### Finding the share of Co replaced by Ir that gives TiAlCoRu (F-43m) the wanted lattice parameter a

For TiAlCoRu (F-43m), the lattice parameter a should come to 4.236 Å, within 0.005 Å, and the task is to find the share of Co replaced by Ir that does this. Calculations are made with PBEsol in the unnamed plane-wave code. For reference, the settings that can be run are 0, 33.3, 66.7 and 100 %. Values in between cannot be computed directly.

The first run, at 33.3 %, gives 4.204 Å. That is lower than wanted. A second run at 0 %, to find the direction, gives 4.167 Å. Linearly, the last two runs point to about 62 %. The run at 66.7 %, as close as the settings allow, gives 4.237 Å. That meets the target: at 66.7 % the value is 4.237 Å, close enough to 4.236 Å. The search took three runs.